The task is to bring the density of MgF2 (rutile) to 3.181 g/cm³, within 0.006 g/cm³, by changing the biaxial strain in the (001) plane. Each run is a CHGNet 0.3.0 calculation in the chgnet package. We can only run the calculation at -3, -2, -1 and 0 %. No other settings are available.

Our first calculation is at 0 %. It yields 3.051 g/cm³. So far the result is too low. Because stretching a crystal usually lowers its density, the next setting is -2 %. It gives 3.136 g/cm³. A linear estimate puts the target at about -3.1 %. We choose the nearest setting, -3 %. The run gives 3.178 g/cm³. It is within the tolerance. So three runs were enough to reach the target.